## Adjusting biaxial strain in the (001) plane to reach a specified strain normal to the plane in CsY2AsC (P4mm)

Target: a strain normal to the plane of 0.62 % (tolerance 0.06 %) for CsY2AsC (P4mm), to be reached by adjusting the biaxial strain in the (001) plane. Method PBE, code GPAW 26.7.0. The choice of setting is restricted to -1, -0.5, +0.5 and +1 %.

Run 1, at −0.5 %: 0.30 %. A crystal that is stretched in a plane usually gets thinner across it. With the value too low, −1 % is the next setting, and it yields 0.61 %. At −1 %, the result is 0.61 %, which meets the target of 0.62 %. This took two runs.